Screening crystals of the CsCl type for a specified shear modulus

To find which of 13 crystals of the CsCl type reaches a shear modulus of 58.82 GPa within 4.00 GPa, the shear modulus is calculated for one candidate after another with LDA in VASP.

Candidates and their mean nearest-neighbour distance, from prior calculations:

| candidate | mean nearest-neighbour distance (Å) |
|---|---|
| MnFe | 2.38 |
| SrHg | 3.34 |
| AlRh | 2.56 |
| TiZn | 2.66 |
| BeAu | 2.52 |
| AlCo | 2.42 |
| LiMg | 2.91 |
| NbMo | 2.75 |
| ScCd | 2.98 |
| AlIr | 2.58 |
| MnZn | 2.51 |
| RuSi | 2.51 |
| AuPt | 2.74 |

Earlier results for crystals of the CsCl type show that those with a larger mean nearest-neighbour distance mostly have a lower shear modulus. This guides the choice. Starting with LiMg gives a shear modulus of 18.89 GPa. Too low. The next choice is TiZn, whose mean nearest-neighbour distance is smaller at 2.66 Å. It yields 60.00 GPa. This is the crystal sought, and the search ends.